## Search over share of Se replaced by S for a chosen mean nearest-neighbour distance of BeSe (zinc blende)

The question for this entry: at which share of Se replaced by S does the mean nearest-neighbour distance of BeSe (zinc blende) reach 2.147 Å, within 0.002 Å? We answer it with PET-MAD-S 1.6+D3(BJ) calculations in UPET. Runs are possible only at 0, 37.5, 50, 87.5 and 100 %.

At 100 % the result is 2.097 Å.

Because the first run already used an extreme setting and its value was too low, the search can only move in one direction. We tried 50 % next, which gives 2.141 Å.

A linear estimate from the last two runs points to about 43 %. We run at the closest available setting, 37.5 %, and get 2.147 Å.

The result lies within the tolerance, and we stop the search at this point.